### Tuning the mean nearest-neighbour distance of Zn3CdSeS3 (R3m) through the biaxial strain in the (0001) plane

Sought is the biaxial strain in the (0001) plane at which Zn3CdSeS3 (R3m) has a mean nearest-neighbour distance of 2.391 Å (within 0.001 Å). Calculations with PBEsol in Quantum ESPRESSO 7.5 are used for this. Only the settings 0, +1, +2 and +3 % can be used for the runs.

A first run at 0 % gives 2.370 Å.

Because stretching a crystal usually moves its atoms apart, a value that is too low indicates on which side the next setting should lie. The setting +2 % was taken and yielded 2.387 Å.

The value moved toward the target without reaching it. Going further, to +3 %, gives 2.392 Å.

Since the tolerance is satisfied, the search stops at this point, after three runs.